Problem: find the biaxial strain in the (0001) plane for which the mean nearest-neighbour distance of Co7Rh3 (P3m1) is 2.4920 Å, within 0.0005 Å. Method: calculations with PET-OMat-S, carried out in UPET. Only the settings -2, -1, 0, +1 and +2 % are available for the runs, so the answer has to be one of these.

We start at 0 %. The result is 2.5005 Å.
It is known that stretching a crystal usually moves its atoms apart. Since the value so far is too high, this points the search toward −1 %, and that setting gives 2.4981 Å.
The result improved without reaching the target. Continuing in the same direction to −2 % yields 2.4919 Å.
That result is close enough to 2.4920 Å, and the search stops after three runs.